The objective is to find, among 10 crystals of two elements, a crystal whose minimum direct gap is 7.4 eV within 0.2 eV. Each candidate is calculated separately with mBEEF in VASP 6.6.1. Structural relaxation was carried out in advance with HSE06+D3, not with the method used for the values reported here. Each candidate is listed below together with its known mean atomic mass.

<table>
<tr><th>candidate</th><th>mean atomic mass (u)</th></tr>
<tr><td>Te2C (Pnma)</td><td>89.07</td></tr>
<tr><td>CS2 (Pnma)</td><td>25.38</td></tr>
<tr><td>InSe (P-6m2)</td><td>96.90</td></tr>
<tr><td>GaS (R-3m)</td><td>50.89</td></tr>
<tr><td>CO2 (rutile)</td><td>14.67</td></tr>
<tr><td>GeCl3 (R-3)</td><td>44.75</td></tr>
<tr><td>HfSe2 (CdI2 type)</td><td>112.14</td></tr>
<tr><td>CS2 (P4_2/mnm)</td><td>25.38</td></tr>
<tr><td>CF4 (C2/c)</td><td>17.60</td></tr>
<tr><td>Se2C (Pnma)</td><td>56.65</td></tr>
</table>

Among crystals of two elements, a higher mean atomic mass has in earlier results mostly gone with a smaller minimum direct gap. The choice of candidates is guided accordingly.

A first calculation, for CS2 (Pnma), gives 3.7 eV. The result lies below the target, so CO2 is taken next because of its lower mean atomic mass of 14.67 u. It gives 7.5 eV. This is the crystal that was sought, and the search ends.